**Searching crystals of three elements for a target formation energy**

Which of 11 crystals of three elements has a formation energy of -1.85 eV/atom, within 0.06 eV/atom? The formation energy is calculated with PBE+U in VASP, one candidate at a time. The following table gives the known mean atomic mass of every candidate.

```
candidate            mean atomic mass (u)
CdFe5O8 (I-4m2)                        37
SrGdBi3 (Pnna)                        174
BaCr7O12 (Im-3)                        35
Ni4Sb2O9 (P2_1)                        41
LiCoO2 (Fd-3m)                         24
GdIn7Pt2 (I4/mmm)                     135
VS2O6 (P2_1/c)                         23
EuPtCl4 (Pbcn)                         81
EuPt2Se3 (P4_12_12)                   130
YVO4 (I4_1/amd)                        34
V3AgO6 (P2)                            36
```

For crystals of three elements, previous results suggest a simple guide: where the mean atomic mass is higher, the formation energy is mostly higher as well. The candidates are picked with this in mind. For LiCoO2, the first candidate, the calculated formation energy is -1.78 eV/atom. Because this is too high, we try VS2O6, which has a lower mean atomic mass (23 u), and obtain -1.85 eV/atom. That is within the tolerance of the target, and this crystal is the one we wanted.